The formation energy of crystals of space group P4/mmm and the choice of a crystal

We now seek, among 14 crystals of space group P4/mmm, a crystal with a formation energy of -3.22 eV/atom, allowing 0.10 eV/atom. The formation energy is obtained with r2SCAN in VASP 6.6.1 for one candidate after another. The following table gives, for each candidate, the mean nearest-neighbour distance obtained in earlier calculations.

| candidate | mean nearest-neighbour distance (Å) |
|---|---|
| CsGeI2Br | 3.1146 |
| YScN2 | 2.3575 |
| Sr2TiVO6 | 2.0944 |
| NaLaTi2O6 | 2.0841 |
| ScP2S4Cl | 2.3631 |
| BaSrZrHfO6 | 2.2384 |
| BaZrAl2O6 | 1.9982 |
| K3TaNb2O9 | 2.1629 |
| NaTaSO2 | 2.2288 |
| La2AlBiO6 | 2.1217 |
| Ge4TeSe2S | 2.7445 |
| InAg2Sn | 3.0961 |
| Cd7Si | 3.0867 |
| Ca2TiSnO6 | 2.1019 |

In earlier results for crystals of space group P4/mmm, the crystals whose mean nearest-neighbour distance is larger mostly have a formation energy that is higher. This trend guides the choice. Starting with ScP2S4Cl, we find a formation energy of -0.52 eV/atom. Too high. Following the rule of thumb, we choose BaZrAl2O6, whose mean nearest-neighbour distance of 1.9982 Å is smaller, and find -3.22 eV/atom. This crystal is therefore the one we were looking for.